Among 11 crystals of space group P3m1, which one has a transverse speed of sound of 3.5 km/s, to within 0.1 km/s? Candidates are calculated one after the other with MACE-MPA-0 in MACE. For all candidates, the mean nearest-neighbour distance has already been calculated. The values are collected below.

| candidate | mean nearest-neighbour distance (Å) |
|---|---|
| Al2InSb3 | 2.708 |
| Hf2Mo2CN3 | 2.224 |
| TaNbC | 2.193 |
| Cd2TeSe | 2.750 |
| Zn3HgTe2S2 | 2.505 |
| HfNb2CN2 | 2.233 |
| Pd5Pt3Si4 | 2.452 |
| InAlSb2 | 2.728 |
| ZrHfSnO6 | 2.206 |
| TaMo5N6 | 1.989 |
| HfV2CN2 | 2.114 |

For crystals of space group P3m1, previous results indicate that the transverse speed of sound is mostly lower where the mean nearest-neighbour distance is larger. The next candidate is chosen on this basis.

For Al2InSb3, the first crystal considered, the calculation gives 2.2 km/s.

As the result is too low, a candidate with a smaller mean nearest-neighbour distance is taken next. For HfNb2CN2 (2.233 Å), the calculation gives 3.6 km/s.

This crystal meets the criterion, and no further candidates need to be examined.